Among 14 crystals of space group P2 that contain silicon, I searched for one whose density is 6.0 g/cm³ to within 0.2 g/cm³. Each candidate was calculated separately with PET-MAD-S 1.6 in UPET.

For every candidate, the mean atomic mass was known beforehand. It is listed below.

| candidate | mean atomic mass (u) |
|---|---|
| SiGeO4 | 27.45 |
| ZrTiV4Si12 | 37.77 |
| WSiGeO6 | 42.28 |
| ZrTiNb4Si12 | 47.10 |
| TaNbSi4 | 64.37 |
| ZrTiTa4Si12 | 66.66 |
| Si4GeSn3 | 67.64 |
| ZrHfTiWSi8 | 60.51 |
| ZrTiMoSi6 | 44.84 |
| ZrHfSiO6 | 43.75 |
| TaVMoSi6 | 55.15 |
| NbVMoSi6 | 45.37 |
| Ta2SiGe2PbC2 | 95.81 |
| TiTaVSi6 | 49.81 |

Earlier results for crystals of space group P2 that contain silicon show that those with a higher mean atomic mass mostly have a higher density. I use this to guide the choice.

I started with ZrTiNb4Si12 and obtained 5.3 g/cm³.

The result is below the target. Next came TaVMoSi6, with a higher mean atomic mass of 55.15 u, which gave 6.9 g/cm³.

From a straight line through the last two results, the target lies at a mean atomic mass of about 50.62 u. The run for TiTaVSi6, the nearest remaining candidate at 49.81 u, gave 6.1 g/cm³.

For TiTaVSi6 I obtained 6.1 g/cm³, which meets the target. In total I needed three runs.